Exercise: at which pressure does the mean nearest-neighbour distance of ScIn2AsP2 (P-6m2) reach 2.516 Å, within 0.002 Å? We answer this with calculations using PBE+D3(BJ) in VASP 6.6.1. The runs can be done at 0, 1.5, 3 and 4.5 GPa. No other settings are possible.

We start at 3 GPa. The result is 2.529 Å. We have a value that is too high. It is known that pressure usually brings the atoms closer together. This points to 4.5 GPa as the next setting. That run gives 2.516 Å. This is within the tolerance, so the search ends.